**Screening point defects in crystals that contain carbon for a target change in volume per atom**

Task: find which of 11 point defects in crystals that contain carbon has a change in volume per atom of 6.11 %, within 0.30 %. The change in volume per atom is calculated for one candidate at a time, with PBEsol in VASP 6.6.1.

Earlier runs already give the distance to the site's neighbours for all candidates. See the table.

```
candidate,crystal structure,defect,mean distance to neighbours (Å)
TaC,rock salt,"Sn-doped, cell of 32 atoms",2.25
HfTi3C3N,R3m,16.7% Pb,2.60
NbC,rock salt,12.5% Cl,2.46
HfC,P6_3mc,25% V,1.99
CrWCN,Pmm2,12.5% V,2.10
Si3Ge2C,P3m1,25% P,2.28
Mo2C,Pbcn,25% B,2.14
ZrHf3C2N2,P4mm,"B-doped, cell of 32 atoms",2.30
Hf3Al2WC2,P3m1,"B-doped, cell of 32 atoms",2.22
ScTaC2,Pmmn,12.5% B,2.30
WSiC2,P3m1,"Ta-doped, cell of 32 atoms",2.10
```

Guide for the choice: among point defects in crystals that contain carbon, a larger distance to the site's neighbours has mostly come with a larger change in volume per atom in earlier results.

Run 1 is Si3Ge2C with 25% P. The change in volume per atom comes out at -3.64 %.

Too low. We choose HfTi3C3N with 16.7% Pb, with a larger distance to the site's neighbours of 2.60 Å. It gives 8.14 %.

Above target. Next candidate: NbC with 12.5% Cl, whose distance to the site's neighbours is smaller at 2.46 Å. Result: 6.03 %.

This crystal fits the target 6.11 %. The search ends here, after three runs.